Using PBEsol in Quantum ESPRESSO, we calculate the lattice parameter c of LaAgSeO (I4_1md) at several values of the pressure until it reaches 13.946 Å, within 0.001 Å. Here the available settings are 0, 2, 4 and 6 GPa, and results exist for no others.

At 0 GPa, the first run gives a value of 13.963 Å. We know that pressure usually shortens the lattice parameters. With the value so far too high, this tells us to continue with 2 GPa, and that run yields 13.954 Å. Drawing a straight line through the last two results, we expect the target near 3.8 GPa. We therefore run at 4 GPa, the closest available setting, and obtain 13.946 Å. This is within the tolerance, so the search ends here after three runs.